Our goal here is a Drude plasma energy of 6.69 eV for NiAs (NiAs type), within 0.01 eV. We vary the biaxial strain in the (0001) plane and calculate each setting with PBEsol in VASP 6.6.1. The settings we can actually compute are -2, -1, 0, +1 and +2 %, and that is the full list.

We start at 0 % and get 6.60 eV. That is too low, and one run doesn't tell us which way to go, so we try +1 % next, which gives 6.51 eV.

A straight line through the last two runs hits the target at about -1.0 %. The nearest setting we can use is -1 %, and it gives 6.70 eV. We now hit 6.69 eV within the tolerance, which finishes the search after three runs.